**Selection from crystals of space group P3m1 that contain carbon by formation energy**

Candidates: 12 crystals of space group P3m1 that contain carbon. Target: a formation energy of 1.0965 eV/atom, within 0.0600 eV/atom. Method PET-MAD-S 1.6, code UPET, one candidate per run. Earlier calculations give the volume per atom of each candidate:

```
candidate,volume per atom (Å³)
Nb2W2CN3,10.6
Ta2VCN2,10.3
Si7C,17.6
Nb5MoC3N3,10.9
Ge2Pb5C3,23.9
Ti2TaSi3C6,11.9
SiGe2C,16.1
Hf2MoCN2,11.4
SiC2,8.8
Nb4As3C,16.0
Si4SnC5,11.5
ZrMoCS,14.2
```

For crystals of space group P3m1 that contain carbon, previous results link a larger volume per atom to a higher formation energy in most cases, which informs the next choice.

The search starts with Nb2W2CN3, which gives -0.6776 eV/atom. This is too low, so the next candidate has a larger volume per atom: Ge2Pb5C3, with 23.9 Å³. It gives 1.0840 eV/atom. This crystal meets the criterion, so no further candidates are checked.